For Hf4Ta3 (Imm2), we vary the pressure until the mean nearest-neighbour distance matches 2.78 Å to within 0.01 Å, calculated with LDA in VASP. No setting other than 0, 3, 6 and 12 GPa can be sampled.

The search begins at 0 GPa, with a result of 2.82 Å. 6 GPa is chosen next because the value is too high and pressure usually brings the atoms closer together. This run gives 2.78 Å. This lies within the tolerance, and the search ends after two runs.